Finding a chosen entropy at 298 K among crystals of two elements

Among 15 crystals of two elements, one is wanted with an entropy at 298 K of 40.5 J/(K·mol of atoms), give or take 1.0 J/(K·mol of atoms). The entropy at 298 K comes from PET-OMAD-S calculations in UPET, run for one candidate at a time. The mean nearest-neighbour distance of each candidate comes from earlier calculations and is collected in the following table.

| candidate | structure | mean nearest-neighbour distance (Å) |
|---|---|---|
| CuRu | WC type | 2.6030 |
| MgTe2 | Pa-3 | 2.8257 |
| GaP | wurtzite | 2.3519 |
| Cu3Rh | Cu3Au type | 2.5663 |
| Zr3Hg | Pm-3n | 2.8391 |
| BaPd | Cmcm | 3.0333 |
| Hg2Pd | P4/mmm | 2.7682 |
| TiAl4 | I4/mmm | 2.8008 |
| Si5C | P3m1 | 2.1224 |
| NaPt2 | cubic Laves | 2.7960 |
| Nb3Sb | Pm-3n | 2.6969 |
| CaSi2 | R-3m | 2.6225 |
| NaZn2 | cubic Laves | 2.8182 |
| MgSc | CsCl type | 3.0850 |
| TaP | WC type | 2.5194 |

The choice here is guided by earlier results for crystals of two elements, where a larger mean nearest-neighbour distance has mostly come with a higher entropy at 298 K.

The search starts with GaP, which gives 27.4 J/(K·mol of atoms). Since the result is below the target, a crystal with a larger mean nearest-neighbour distance comes next. Nb3Sb, at 2.6969 Å, gives 32.9 J/(K·mol of atoms). That is too low, so the next candidate has a larger mean nearest-neighbour distance: Zr3Hg, with 2.8391 Å. It gives 39.7 J/(K·mol of atoms). The result falls within the tolerance, so this crystal is the answer and no more candidates need checking.